We have 13 crystals of space group Cmmm and want the one whose formation energy is −0.636 eV/atom, give or take 0.040 eV/atom. Using MACE-MPA-0 in MACE 0.3.16, we compute the formation energy candidate by candidate. From earlier calculations we already know the mean nearest-neighbour distance of each candidate:

| candidate | mean nearest-neighbour distance (Å) |
|---|---|
| Ni5Ge3 | 2.4298 |
| TiSi | 2.6070 |
| CeNi4Sn | 2.5446 |
| W3Mo | 2.7428 |
| HfTiC | 2.1793 |
| Ga3Ru5 | 2.6213 |
| YGa3N4 | 2.1399 |
| ZrTi3Se8 | 2.5206 |
| NbOsO4 | 2.0255 |
| LaSn2 | 3.2268 |
| YAl3N4 | 2.0947 |
| YIn3N4 | 2.3614 |
| In3Ni2Au | 2.6900 |

Earlier results give a guide for crystals of space group Cmmm: when the mean nearest-neighbour distance is larger, the formation energy is mostly higher as well.

1. The first candidate, Ni5Ge3, comes out at −0.249 eV/atom.
2. Too high, so we move to a smaller mean nearest-neighbour distance and try HfTiC (2.1793 Å), which gives −0.655 eV/atom.

That matches −0.636 eV/atom within the tolerance, so this crystal is our answer.